Choice of a crystal with a prescribed band gap from crystals of space group I-4

I searched 9 crystals of space group I-4 for a band gap of 1.547 eV within 0.070 eV. The band gap of each candidate was computed individually with r2SCAN+D4 in the unnamed plane-wave code.

Earlier calculations give the mean nearest-neighbour distance for every candidate, as shown below.

```
candidate    mean nearest-neighbour distance (Å)
MgZnGaAgS4                                  2.34
MgZnAlCuTe4                                 2.63
AlAgSiS4                                    2.21
InAg2BS4                                    2.16
Zn2GaPN4                                    1.78
MgAlGaSe4                                   2.42
AlGaTe5                                     2.70
AlGaCu2S4                                   2.27
LiH2N                                       1.28
```

Earlier results show a tendency among crystals of space group I-4: a larger mean nearest-neighbour distance mostly goes with a smaller band gap. This served as a guide for the choice.

I began with MgZnGaAgS4, which gave 2.465 eV. With the result too high, a larger mean nearest-neighbour distance was called for, and AlGaTe5 (2.70 Å) came next, giving 1.485 eV. With this result inside the tolerance, this crystal is the one sought, found after two runs.